## Pressure as a route to a target minimum direct gap in LiLaHfTiO6 (F-43m)

Task: find the pressure that gives LiLaHfTiO6 (F-43m) a minimum direct gap of 3.02 eV, within 0.01 eV. The answer comes from r2SCAN calculations done in VASP. The search is limited to the settings 0, 2.5, 5 and 10 GPa, since runs are possible there and nowhere else.

The search starts at 0 GPa. The result is 2.89 eV. The result of the first run, taken at an end of the available settings, is too low. This leaves the settings on one side only. With 5 GPa, the calculation gives 2.96 eV.

By a linear estimate from the last two runs, the target lies at about 9.3 GPa. The next run uses the nearest setting, 10 GPa, and gives 3.02 eV. This is within tolerance: 3.02 eV at 10 GPa. The search stops here, after three runs.